The strain along [100] under uniaxial stress required for the uniaxial stress of AlGaPN (Pmm2) to reach -1.2 GPa, within a tolerance of 0.3 GPa, is located by a series of PET-OMAD-S runs in UPET 0.3.1. The accessible settings were limited to -1.5, -0.75, +0.75 and +1.5 %, and no intermediate values were considered.

At +1.5 %, a value of 3.3 GPa is obtained. +0.75 % was tried next, because the value so far was too high and more stretching needs more tensile stress. It gave 1.7 GPa. Linear estimation based on the last two runs gives a setting of about -0.61 %. The run at -0.75 %, the closest available, results in -1.3 GPa. The target of -1.2 GPa is thus met within the tolerance, and no further runs were required.